Finding the biaxial strain in the (0001) plane that gives TiMnO3 (R3c) the wanted density

At which biaxial strain in the (0001) plane does TiMnO3 (R3c) have a density of 4.868 g/cm³? We accept a deviation of 0.006 g/cm³. The calculations use PBEsol in GPAW. Only the settings -2.4, -1.6, -0.8 and 0 % can be used for the runs.

At -2.4 %, the first run gives 4.906 g/cm³. So far the result is too high. We use a known fact here: stretching a crystal usually lowers its density. This points to -1.6 %, which gives 4.865 g/cm³. This is close enough to 4.868 g/cm³. We stop after two runs.